## Sheets that contain boron: looking for a suitable ionisation energy

I looked for one of 9 sheets that contain boron with an ionisation energy of 5.328 eV within 0.050 eV, calculating the candidates one by one with rev-vdW-DF2 in VASP.

Here are the mean nearest-neighbour distances of the candidates, as known from previous calculations:

| candidate | form | mean nearest-neighbour distance (Å) |
|---|---|---|
| BN | parallel, B over B | 1.4485 |
| B2SeC | 3 layers | 1.7447 |
| BP | 3 layers | 1.8532 |
| BAs | single layer | 1.9559 |
| BSb | single layer | 2.1561 |
| B2AsN | single layer | 1.6002 |
| B2O3 | 2 layers | 1.3739 |
| B3P2N | single layer | 1.5959 |
| InB2N3 | single layer | 1.5666 |

For sheets that contain boron, previous results suggest that where the mean nearest-neighbour distance is larger, the ionisation energy is mostly lower. I let that guide the search. I started with BSb, which came out at 4.675 eV. With the result too low, I turned to BAs, which has a smaller mean nearest-neighbour distance (1.9559 Å), and obtained 5.058 eV. Going by a straight line through the last two results, the target should lie at a mean nearest-neighbour distance near 1.8148 Å. I chose BP (1.8532 Å), the closest of those not yet tried, and got 5.332 eV. So this is the crystal in question, and the search ended after three runs.